For WMoO6 (P4mm), I searched for the pressure that gives a volume per atom of 13.887 Å³ within 0.030 Å³, using calculations with PBE in Quantum ESPRESSO. The settings available to me were 0, 1.5, 3 and 4.5 GPa, and no others.

I began with a run at 0 GPa, which gave 14.412 Å³. Because pressure lowers the volume per atom, and my value was too high, I tried 1.5 GPa next and obtained 14.193 Å³.

I drew a straight line through my last two results, which crosses the target near 3.6 GPa. The nearest setting available was 3 GPa, giving 14.026 Å³. A straight line through the last two runs reaches the target at about 4.2 GPa. The nearest setting I could use was 4.5 GPa, and it gave 13.876 Å³. That is close enough to the target of 13.887 Å³, and the search ended after four runs.

For reference, the table gives each of these runs in the sequence I ran them.

\begin{tabular}{lr}
\hline
pressure (GPa) & volume per atom (Å³) \\
\hline
0 & 14.412 \\
1.5 & 14.193 \\
3 & 14.026 \\
4.5 & 13.876 \\
\hline
\end{tabular}